### Finding the pressure at which MgZn3Se2S2 (P3m1) reaches a target minimum direct gap

To find the pressure that gives MgZn3Se2S2 (P3m1) a minimum direct gap of 2.06 eV (within 0.02 eV), I ran a series of PBEsol calculations in Quantum ESPRESSO. Only the following settings can be run: 0, 2, 4 and 8 GPa.

I started at 0 GPa, which gives 1.69 eV. The first run used a setting at one end of the range, and its value came out too low. That leaves only the settings on one side, so the next run uses 4 GPa. It gives 1.89 eV. Fitting a straight line to the last two runs gives roughly 7.4 GPa. Taking the nearest available setting, 8 GPa, the result is 2.06 eV. That is within tolerance of the target, so the search stops here.